**Tuning the band gap of MgZnO2 (R-3m) by strain along [0001] under uniaxial stress**

Goal: the strain along [0001] under uniaxial stress at which the band gap of MgZnO2 (R-3m) reaches 2.71 eV, within 0.01 eV. Calculations use PBEsol in SIESTA 5.4.2. The choice is limited to -2.25, -1.5, -0.75 and 0 %. Runs at other settings are not possible.

First setting −1.5 %. The value comes out as 2.67 eV.

The value lies below the target. A second run at 0 % should show the direction. It gives 2.60 eV.

Drawing a straight line through the two latest runs points to about −2.36 %. So the next run is at −2.25 %, which gives 2.71 eV.

This lies within the tolerance. The search ends.